# Finding the biaxial strain in the (001) plane that gives Hf2TiSe3S3 (Cm) a set volume per atom

At which biaxial strain in the (001) plane does the volume per atom of Hf2TiSe3S3 (Cm) come to 21.87 Å³, within 0.05 Å³? We find out with rev-vdW-DF2 in VASP 6.6.1. We can run the calculation only at -1.5, -0.75, 0, +0.75 and +1.5 %.

The first run, at -0.75 %, gives 22.15 Å³. Physics points the way here: stretching a crystal usually gives it more volume. With the value too high, we pick -1.5 %. The result is 21.90 Å³. The result is within the tolerance, so no further run is needed.